Going through crystals that contain barium to match a transverse speed of sound

Let's search 15 crystals that contain barium for one whose transverse speed of sound comes to 4.2 km/s, within 0.1 km/s, calculating one candidate at a time with PBE in VASP.

We can write down the volume per atom for each candidate, since earlier calculations already give it:

| candidate | structure | volume per atom (Å³) |
|---|---|---|
| Ba2HfTiO6 | Fm-3m | 13.8 |
| Ba2TiSnO6 | Fm-3m | 13.9 |
| BaCl2 | fluorite | 33.9 |
| Ba2ZrPbO6 | Fm-3m | 15.7 |
| Ba2ScTaO6 | P4/mmm | 14.4 |
| BaCd2TeC | P3m1 | 26.5 |
| BaTiO3 | R3m | 13.5 |
| BaHg | CsCl type | 37.1 |
| BaNbSbO6 | P312 | 16.3 |
| Ba2S3 | I4_1md | 30.0 |
| BaSrHfTiO6 | F-43m | 13.6 |
| Ba2SeS3 | P1 | 31.0 |
| BaCa2AsP | P4mm | 36.7 |
| BaLi2Se2 | I4/mmm | 23.3 |
| BaTiO3 | cubic perovskite | 13.0 |

So for crystals that contain barium, earlier results say the volume per atom and the transverse speed of sound mostly move in opposite directions. A larger volume per atom tends to mean a lower transverse speed of sound, and we pick on that basis.

The search opens with Ba2HfTiO6, with a transverse speed of sound of 3.8 km/s. The result lies below the target. The next candidate therefore has a smaller volume per atom, namely BaTiO3 (cubic perovskite) at 13.0 Å³, and gives 4.2 km/s. So this is the crystal we were looking for.